# Screening crystals of two elements by maximum zone-centre phonon frequency without LO shift

Among 9 crystals of two elements, one with a maximum zone-centre phonon frequency without LO shift of 171 cm⁻¹, within 7 cm⁻¹, is wanted. The calculations are done with optB88-vdW in VASP, candidate by candidate. Here are the candidates with their mean atomic mass, which is known in advance.

| candidate | structure | mean atomic mass (u) |
|---|---|---|
| Bi2Se3 | R-3m | 130.97 |
| AlFe | CsCl type | 41.41 |
| FeRh | CsCl type | 79.38 |
| MoPb2 | P6_222 | 170.12 |
| RuSe2 | Pa-3 | 86.34 |
| TiAl3 | Cmmm | 32.20 |
| Al3Co2 | P-3m1 | 39.76 |
| InMo3 | P4/mmm | 100.67 |
| NiSi2 | fluorite | 38.29 |

We can narrow the search with a trend seen in earlier results for crystals of two elements: those with a higher mean atomic mass mostly have a lower maximum zone-centre phonon frequency without LO shift.

We begin with NiSi2. Its maximum zone-centre phonon frequency without LO shift comes out as 300 cm⁻¹. Too high. The next choice is InMo3, with a higher mean atomic mass of 100.67 u, and it yields 258 cm⁻¹. Since the result is above the target, we look for a higher mean atomic mass. MoPb2, at 170.12 u, gives 150 cm⁻¹. That is too low. Moving to a lower mean atomic mass, we take Bi2Se3, whose mean atomic mass is 130.97 u. Its result is 175 cm⁻¹. Since this is close enough to 171 cm⁻¹, we have found the crystal and stop here after four runs.